The task is to pick, from 10 crystals that contain nitrogen, a crystal whose band gap is 1.738 eV, give or take 0.100 eV. Each candidate is calculated in turn with PBEsol, using FLEUR MaX-R8.1. The crystal structures used here were relaxed beforehand with a different method, r2SCAN. We already know the mean atomic mass of every candidate. It is shown in the table below.

\begin{tabular}{lrr}
\hline
candidate & structure & mean atomic mass (u) \\
\hline
ZnSiN2 & Pna2\_1 & 30.4 \\
AlN & rock salt & 20.5 \\
Ti6CN5 & P2/m & 30.8 \\
Sc3GaN4 & C2/m & 32.6 \\
Sr6BiAsN2 & Fm-3m & 83.8 \\
MgSiN2 & P3m1 & 20.1 \\
Ti2MoN3 & Immm & 39.0 \\
Zr3CN2 & C2/m & 52.3 \\
V3GeN & Cmcm & 47.9 \\
Ti3Nb2N5 & I4/mmm & 39.9 \\
\hline
\end{tabular}

Among crystals that contain nitrogen, a higher mean atomic mass mostly goes together with a smaller band gap, as earlier results show. This gives us a useful hint for choosing the next candidate. We begin the search with Zr3CN2. The result is 0.000 eV. Too low. So the next pick has a lower mean atomic mass. Sc3GaN4, with 32.6 u, gives 0.510 eV. Since the value is too low, a crystal with a lower mean atomic mass is chosen next. This is MgSiN2, with 20.1 u, and it gives 1.678 eV. The calculation for MgSiN2 gives 1.678 eV, which is close enough to 1.738 eV. We are done after three runs.